Which of 8 crystals that contain aluminium reaches a minimum direct gap of 0.7 eV? A deviation of up to 0.1 eV is accepted. The candidates are calculated one after the other, using r2SCAN+rVV10 in VASP 6.6.1. Before these calculations, all structures were relaxed with PBE+D3(BJ). For each candidate, the mean atomic mass is already known. It is given below.

| candidate | mean atomic mass (u) |
|---|---|
| Al4TeSe2S (P3m1) | 53 |
| Al2B2AsN3 (Pmm2) | 24 |
| Al2B2PN3 (Pmm2) | 19 |
| AlPTe2S2 (C2) | 63 |
| AlB5As3N3 (C2) | 29 |
| AlB5Sb3N3 (C2) | 41 |
| AlBN2 (Amm2) | 16 |
| AlB5P3N3 (C2) | 18 |

Among crystals that contain aluminium, a higher mean atomic mass mostly goes with a smaller minimum direct gap. Earlier results show this. The search uses it as a guide.

1. The search starts with Al2B2PN3. The calculated minimum direct gap is 1.5 eV.
2. The last result is too high. A crystal with a higher mean atomic mass is next. This is AlB5Sb3N3, with a mean atomic mass of 41 u. It gives 1.1 eV.
3. A linear estimate from the last two results gives a mean atomic mass of about 63 u. The closest remaining candidate is AlPTe2S2, with 63 u. Its result is 0.7 eV.

The condition is fulfilled by this crystal. No further candidates are examined.